**Selection by ionisation energy among films that contain lanthanum**

PBE0@PBE calculations in GPAW 26.7.0 are used to identify, among 9 films that contain lanthanum, a crystal whose ionisation energy equals 6.06 eV within 0.10 eV. One candidate is calculated at a time. Prior to these calculations, all structures were relaxed with PBE.

Values of the band gap from earlier calculations are given below for all candidates.

| candidate | crystal structure | film | band gap (eV) |
|---|---|---|---|
| LaNO4(110) | I4_1/amd | 5.0 Å | 5.6 |
| LaLu2YO6(11-20) | – | 8 Å, Y at the surface | 4.9 |
| BaLaGaO4(100) | I4mm | 7.9 Å | 4.3 |
| LaYO3(010) | P2_1/m | 5.7 Å | 4.6 |
| KLaPdO3(100) | C2/m | 13.0 Å | 2.8 |
| La2O3(0001) | P-3m1 | 6.2 Å | 6.1 |
| LaLuO3(11-20) | P3m1 | 5.6 Å | 4.9 |
| LaNbO4(001) | I4_1/a | 5.9 Å | 7.1 |
| LaNbSi2O8(100) | I-4m2 | 7.0 Å | 5.1 |

Earlier results for films that contain lanthanum show that a larger band gap mostly goes with a higher ionisation energy, and this trend is used to guide the choice of candidates.

Calculation of the first candidate, LaNbSi2O8(100), gives 8.71 eV. A smaller band gap is sought next because the value is too high, and KLaPdO3(100), with a band gap of 2.8 eV, gives 4.60 eV. The result lies below the target, and the next candidate is therefore BaLaGaO4(100), whose band gap is larger at 4.3 eV. A value of 5.96 eV is obtained. This crystal is therefore the one sought, and the search was ended after three runs.